Which of these 13 crystals of space group P-4m2 has an effective electron mass of 0.23 mₑ? We accept anything within 0.01 mₑ and check candidates one by one with LDA calculations in GPAW 26.7.0. We start from what earlier calculations tell us about the band gap of each candidate:

\begin{tabular}{lr}
\hline
candidate & band gap (eV) \\
\hline
AlGa2InAs4 & 0.426 \\
Al3CuAs2Se2 & 0.993 \\
GaBN2 & 2.971 \\
InBN2 & 0.947 \\
Al3CuAs2S2 & 1.206 \\
CsRbMgSe2 & 1.347 \\
GeSiC2 & 1.436 \\
Hf3SnO8 & 2.732 \\
CsNaMgSe2 & 1.334 \\
MgHgS2 & 1.101 \\
Al3CuAs2Te2 & 0.742 \\
YGaN2 & 0.421 \\
AlInP2 & 1.450 \\
\hline
\end{tabular}

For crystals of space group P-4m2, earlier results suggest that a larger band gap mostly goes with a larger effective electron mass. That tells us which candidate to try.

The first candidate is AlGa2InAs4, which gives 0.03 mₑ. As the result falls short of the target, GeSiC2, with a larger band gap of 1.436 eV, is calculated next and gives 0.30 mₑ. From the last two results, a straight line says we need a band gap of roughly 1.174 eV. Among the remaining crystals, Al3CuAs2S2 is nearest with 1.206 eV. Its result is 0.21 mₑ. The linear estimate from the last two results is a band gap of about 1.257 eV. We take CsNaMgSe2 (1.334 eV), the closest one left, and get 0.22 mₑ. This result is close enough to 0.23 mₑ, which makes it the crystal we were after.